This search determined the pressure at which the volume per atom of As2H2C9S2Cl2 (P-1) equalled 14.0 Å³ within 0.1 Å³, using HSE06+D3(BJ) in the unnamed code. The runs were restricted to the following settings: 0, 0.5, 1 and 2 GPa.

Starting at 0 GPa, the calculation returned 15.6 Å³. The value so far was too high. Since pressure lowers the volume per atom, the next run used 0.5 GPa, which gave 15.1 Å³. A straight line through the last two runs reached the target at about 1.60 GPa. The nearest available setting, 2 GPa, gave 14.0 Å³. This was within the tolerance, and the search ended.